Which biaxial strain in the (0001) plane gives BaTiO3 (R3m) the wanted volume per atom

The question is at which biaxial strain in the (0001) plane the volume per atom of BaTiO3 (R3m) reaches 12.875 Å³, within 0.060 Å³. I answered it with PBEsol calculations in VASP 6.6.1. The setup allows runs at -3, -1.5, 0, +1.5 and +3 % and at no other settings.

At +1.5 %, the first run gives 13.184 Å³.

The value so far is too high. Since stretching a crystal usually gives it more volume, the next run was 0 %, which gave 12.855 Å³.

This lies within the tolerance of the target, which ends the search.